We searched for the biaxial strain in the (001) plane at which Si2Ge3SnN8 (Pm) had a volume per atom of 12.78 Å³, allowing a deviation of 0.03 Å³. All runs used SevenNet-l3i5 in SevenNet. We restricted ourselves to 0, +1.2, +2.4 and +3.6 %, because no calculations could be carried out at any other setting.

Our first run was at 0 %. It gave 12.60 Å³. At this point the value was too low. We knew that stretching a crystal usually gives it more volume, so we chose +2.4 % as the next setting, on the side that this pointed to. It gave 12.98 Å³. Using a linear estimate from the last two runs, we expected the target at about +1.1 %. The run at +1.2 %, the nearest available setting, gave 12.79 Å³. That result fell within the tolerance of the target, and we ended the search after three runs.

To review the procedure, the table below shows every run in the order in which it was performed.

| strain (%) | volume per atom (Å³) |
|---|---|
| 0 | 12.60 |
| 2.4 | 12.98 |
| 1.2 | 12.79 |